The question is: what strain along [001] under uniaxial stress brings the volume per atom of Ba5P4 (Pnma) to 31.78 Å³, to within 0.02 Å³? The calculations use PBEsol in GPAW. The available settings are -0.8, 0, +0.8 and +1.6 %. Values between them cannot be run.

At 0 %, the first run gives 31.65 Å³. At this point the result is too low. It is known that stretching a crystal usually gives it more volume. Applying this, the next setting is +1.6 %, and the run gives 31.93 Å³. A linear estimate from the last two runs puts the target near +0.74 %. We use the closest available setting, +0.8 %. It gives 31.79 Å³. This is within the tolerance, so the search ends.